We search for the biaxial strain in the (100) plane that sets the mean nearest-neighbour distance of MnN (I4/mmm) to 1.98 Å within 0.01 Å. Each run uses PBEsol in VASP. Calculations are available only at -2, -1, 0, +1 and +2 %.

We begin with 0 %, which gives 2.02 Å.

The current result is too high. It is known that stretching a crystal usually moves its atoms apart. This points to -2 %, which yields 1.98 Å. With this result inside the tolerance, the search stops.